# Finding the pressure at which ZrTi3Si2Ge2 (Pmm2) reaches a target density

In this protocol the pressure is varied until the density of ZrTi3Si2Ge2 (Pmm2), calculated with PBE in VASP 6.6.1, matches 6.06 g/cm³ within 0.04 g/cm³. Only the settings 0, 4, 8, 12 and 16 GPa are admissible in the runs, which means that the search proceeds over these values alone.

We begin at 4 GPa, where the calculation yields 5.71 g/cm³. As the current result is too low and pressure raises the density, the search continues on the side this indicates, with 12 GPa. That run gives 6.07 g/cm³.

Since this falls inside the tolerance, the search ends, after two runs in total. From interpolation between the runs, a value of exactly 6.06 g/cm³ corresponds to a setting of about 11.78 GPa.